My aim was to find the share of Sb replaced by As for which the maximum zone-centre vibration frequency of AlSb (wurtzite) comes to 318.5 cm⁻¹ with an accuracy of 2.0 cm⁻¹. I did this with PBEsol in VASP. Only 0, 16.7, 66.7, 83.3 and 100 % could be used as settings in my runs.

The first calculation was at 66.7 %, and the result was 349.1 cm⁻¹. The first result was too high. To see which direction would bring it down, I also calculated at 0 % and got 319.1 cm⁻¹. The result is within the tolerance, which ended the search after two runs.